### Selection of a crystal by effective hole mass from crystals of space group Imm2 that contain arsenic

Calculations with r2SCAN in the unnamed code are made for one candidate at a time, to find which of 11 crystals of space group Imm2 that contain arsenic has an effective hole mass of 0.138 mₑ within 0.010 mₑ. Values of the band gap, obtained in earlier calculations, are given for each candidate in the following table.

\begin{tabular}{lr}
\hline
candidate & band gap (eV) \\
\hline
Ga5As4P & 1.20 \\
AlGa2AsP2 & 1.82 \\
Al5Sb2As3 & 1.06 \\
Al2GaSb2As & 0.84 \\
Ga5AsP4 & 1.71 \\
In3As2P & 0.37 \\
Al2InAsP2 & 1.69 \\
Al5SbAs4 & 1.24 \\
Al5As2P3 & 1.67 \\
Ga3SbAsP & 0.68 \\
Ga5SbAs4 & 0.52 \\
\hline
\end{tabular}

Earlier results for crystals of space group Imm2 that contain arsenic indicate that a larger band gap mostly comes with a larger effective hole mass, and the candidates are chosen with this in mind.

For Ga5SbAs4, taken first, the effective hole mass is found to be 0.102 mₑ. The value lies below the target. The next candidate, Ga3SbAsP, has a larger band gap (0.68 eV) and yields 0.122 mₑ. With a straight line through the last two results, the target is placed at a band gap of about 0.81 eV. Of the candidates left, Al2GaSb2As is nearest, at 0.84 eV, and the result is 0.166 mₑ. The search was stopped after three runs. A band gap between 0.68 eV and 0.84 eV is indicated for the wanted crystal, but none of the remaining candidates lies in that interval. The nearest value, 0.122 mₑ, was found for Ga3SbAsP.